## The thickness of a film with (110) faces at which MgO (rock salt) reaches a target electron affinity

We ask at which thickness of a film with (110) faces the electron affinity of MgO (rock salt) reaches 2.392 eV, within 0.009 eV. We answer this with revTPSS calculations in VASP 6.6.1. Calculations are available only at 6, 7.5, 9 and 10.5 Å.

The initial setting is 9 Å. It yields 2.438 eV.
This value is too high. One run does not show the direction, so we try 10.5 Å. It gives 2.397 eV.
This is within the tolerance, so no further run is needed.